**Searching crystals of space group Pm-3 that contain iridium for a chosen Young's modulus**

The aim is to find, among 8 crystals of space group Pm-3 that contain iridium, a crystal with a Young's modulus of 130 GPa, allowing 6 GPa. Calculations with PET-MAD-S 1.6 in UPET 0.3.1 are done for one candidate after another. Earlier calculations provide the formation energy for all of the candidates, summarised in the table that follows.

```
candidate  formation energy (eV/atom)
IrW7                          -0.0090
AlIrMo6                       -0.2232
Ti6AuIr                       -0.5194
IrMo7                          0.0009
Ta7Ir                         -0.2407
Nb6AuIr                       -0.2821
RhIrMo6                       -0.0544
PtIrMo6                       -0.0916
```

For crystals of space group Pm-3 that contain iridium, earlier results indicate that the Young's modulus is mostly higher where the formation energy is higher. This relation helps in choosing which candidate to try.

1. The search starts with AlIrMo6, whose Young's modulus is found to be 293 GPa.
2. This is too high, so a crystal with a lower formation energy is chosen next: Ti6AuIr, with a formation energy of -0.5194 eV/atom. It gives 133 GPa.

This crystal is therefore the one being looked for, and the search stops.